Calculations with PBEsol in VASP, one candidate at a time, should find which of 16 crystals that contain silver has a mean nearest-neighbour distance of 2.0294 Å within 0.0400 Å.

The known mean atomic mass of all candidates appears in the following table.

```
candidate            mean atomic mass (u)
NaCo2AgO4 (C2/m)                    39.09
LiNb2AgO6 (R3)                      39.66
Zn2AlAgSe4 (I-42m)                  72.69
MgAg2 (cubic Laves)                 80.02
Cd2Cu3AgSn2Se8 (C2)                 87.03
LiAg2P (Heusler)                    63.41
Hf2AgSb3 (P-4m2)                   138.36
RbTiAgO3 (C2/c)                     48.20
AgBiSe2 (P4/mmm)                   118.70
GaAgSeO (R3m)                       68.14
AgAu2Sn2 (P3m1)                    147.85
Na3Ag3As2 (R-3m)                    67.80
Sc3Ag2Ir (P-3m1)                    90.47
In2Cu2Ag2Au3 (P3m1)                129.26
TiCrAgS4 (P2/m)                     48.00
CdAgPO4 (Cmcm)                      45.04
```

The choice follows a trend from earlier results for crystals that contain silver: those with a higher mean atomic mass mostly have a larger mean nearest-neighbour distance.

A first calculation for LiAg2P yields 2.6923 Å. Too high, so we pick a crystal with a lower mean atomic mass, namely NaCo2AgO4 at 39.09 u. It yields 2.0332 Å. The crystal thus fulfils the condition, and the search ends after two runs.